Target: a uniaxial stress of -2.12 GPa ± 0.20 GPa for Co3NiSi8 (R-3m). The setting varied is strain along [11-20] under uniaxial stress, and each run is a PET-OMAD-S calculation in UPET. The available settings are limited to -1, -0.5, +0.5 and +1 %.

At +1 %, the starting point, the result is 2.26 GPa. The value so far is too high. Since more stretching needs more tensile stress, the next run used +0.5 %, which gave 1.14 GPa. A straight line through the last two runs reaches the target at about -0.96 %. The nearest available setting is -1 %, which gives -2.15 GPa. The result falls within the tolerance, which completes the search.